This search finds the pressure that gives BaO2 (I4/mmm) a mean nearest-neighbour distance of 1.8186 Å, within 0.0020 Å. Each run is a PBEsol calculation in VASP 6.6.1. Calculations are available only at 0, 2.5, 5, 7.5 and 10 GPa.

The first run, at 0 GPa, gives 1.8644 Å. The value so far is too high. Since pressure usually brings the atoms closer together, the next run uses 5 GPa, which gives 1.8391 Å. Drawing a straight line through the last two points puts the target near 9.1 GPa. At 10 GPa, the nearest available setting, the value is 1.8200 Å. The result lies close enough to 1.8186 Å, within the tolerance, and the search is complete.